Setting the strain along [001] under uniaxial stress to match a wanted uniaxial stress for AlCo (P2_13)

At what strain along [001] under uniaxial stress does AlCo (P2_13) reach a uniaxial stress of 1.798 GPa, to within 0.200 GPa? To find out, we run SevenNet-l3i5 calculations in SevenNet at several settings. Only the following settings are available for runs: -1, -0.5, +0.5 and +1 %.

Our first setting is -0.5 %, which gives -0.946 GPa. The current result is too low. It is known that more stretching needs more tensile stress, so the search continues with +1 %. This gives 1.827 GPa. This is within the tolerance of the target, so the search stops here. An interpolation between the calculated points puts exactly 1.798 GPa at around +0.984 %.